Share of S replaced by As needed to reach a target distance to the site's neighbours in Zn2CdS3 (P3m1)

We look for the share of S replaced by As at which the distance to the site's neighbours of Zn2CdS3 (P3m1) equals 2.557 Å, allowing a tolerance of 0.006 Å. The answer comes from calculations with PBE in VASP. The data set covers the settings 0, 3.7, 8.33 and 16.67 % and no others.

We begin at 0 %, where the calculation gives 2.439 Å. Run one used an extreme setting and fell short of the target. With only one direction left to try, 8.33 % came next and gave 2.497 Å. A straight line through the last two runs reaches the target at about 16.9 %. The nearest available setting is 16.67 %, which gives 2.555 Å. This is close enough to 2.557 Å to stop, after three runs in total.

The complete set of runs described here is given in the table that follows, in chronological order.

| share replaced (%) | mean distance to neighbours (Å) |
|---|---|
| 0 | 2.439 |
| 8.33 | 2.497 |
| 16.67 | 2.555 |